Among 15 crystals of space group Pm that contain sulfur, a crystal with a transverse speed of sound of 1.95 km/s within 0.06 km/s is sought. The candidates are calculated one after another with PBEsol in VASP 6.6.1. Known values of the mean atomic mass for the candidates are collected in the following table.

```
candidate     mean atomic mass (u)
AlIn3S4                      62.46
Al2Cu2S3O                    36.65
Fe2Se3S                      63.44
BiSbTe2S                    123.60
Al2In2SeS3                   57.34
Mg2ZnCdSO3                   38.31
Mg4Te2SeS                    57.93
In4TeS3                      85.38
Ga4SeS3                      56.76
Zn2Cd2Se3S                   78.07
Mg2ZnCdTeSO2                 52.26
Cd4Te2SeS                   101.98
Mg2ZnCdS2O2                  40.31
Ba2SeSO6                     48.17
Ga3InS4                      56.53
```

In earlier results for crystals of space group Pm that contain sulfur, crystals with a higher mean atomic mass were mostly found to have a lower transverse speed of sound, and this was taken into account in choosing the next candidate. The first crystal examined is Ba2SeSO6, and its transverse speed of sound is 2.38 km/s. The result lies above the target. Accordingly, Fe2Se3S, whose mean atomic mass of 63.44 u is higher, is calculated next and gives 3.95 km/s. For Fe2Se3S, the result departs from the target rather than approaching it, which shows that the mean atomic mass does not fully determine the outcome. The search proceeds. To lower the result, a crystal with a higher mean atomic mass is selected: BiSbTe2S (123.60 u). Its calculation yields 1.62 km/s. To raise the result, a crystal with a lower mean atomic mass is selected: In4TeS3 (85.38 u). Its calculation yields 1.88 km/s. A straight line through the last two results places the target at a mean atomic mass of about 75.09 u. Of the remaining candidates, Zn2Cd2Se3S comes nearest (78.07 u) and gives 1.97 km/s. The target of 1.95 km/s is reached within the tolerance, and the search was completed after five runs with this crystal.